The task is to find the biaxial strain in the (0001) plane at which Se (P3_121) has a band gap of 0.593 eV, allowing a deviation of 0.010 eV. To do so, we perform calculations with SCAN in VASP. All structures had been relaxed beforehand, using PBE+D3(BJ). The calculations can be carried out only at the following settings: -0.75, 0, +0.75 and +1.5 %.

Our starting point is 0 %, which gives 0.652 eV.

So far the result is too high. To find out which direction lowers it, we try +1.5 % and obtain 0.800 eV.

The last two runs define a straight line, which crosses the target at approximately -0.60 %. At the nearest available setting, -0.75 %, we obtain 0.592 eV.

This is within the tolerance of the target, so the search ends here after three runs.